Looking through crystals that contain aluminium for a given mean nearest-neighbour distance

The question is which of 13 crystals that contain aluminium has a mean nearest-neighbour distance of 3.0885 Å, within 0.0400 Å. We calculate the mean nearest-neighbour distance with PET-OMat-S in UPET, one candidate at a time. The table gives the mean atomic mass for each candidate, which we have already.

| candidate | mean atomic mass (u) |
|---|---|
| SrLiAl3P4 (P-43m) | 33 |
| AlGa2P3 (P-3m1) | 43 |
| AlGa (Pm) | 48 |
| AlFeNi2 (P4/mmm) | 50 |
| AlGaInP3 (P6_3mc) | 51 |
| Al2Ga5InN8 (I-4m2) | 39 |
| AlSnTe2 (P4/mmm) | 100 |
| AlSbN2 (Pmc2_1) | 44 |
| AlNi2O4 (spinel) | 30 |
| AlGa2SbAs2 (Cm) | 73 |
| AlCd3 (P-6m2) | 91 |
| AlGaIn2Sb3As (Cm) | 96 |
| Al2SbAs (Pmm2) | 63 |

We can lean on what is known for crystals that contain aluminium. There, those with a higher mean atomic mass have mostly shown a larger mean nearest-neighbour distance, and this guides the choice.

We start with AlGa2P3, and its mean nearest-neighbour distance comes out at 2.5562 Å. Too low. We go to a higher mean atomic mass and take AlGa2SbAs2, whose mean atomic mass is 73 u. That gives 2.5185 Å. The rule of thumb doesn't hold for AlGa2SbAs2: the result got further from the target, so other things matter besides the mean atomic mass. Since that's too low, we look for a higher mean atomic mass. For AlGaIn2Sb3As the mean atomic mass is 96 u, and the result is 2.6396 Å. Since that's too low, we look for a higher mean atomic mass. For AlSnTe2 the mean atomic mass is 100 u, and the result is 3.0846 Å. Since the result is within the tolerance of the target value, this is the crystal we wanted.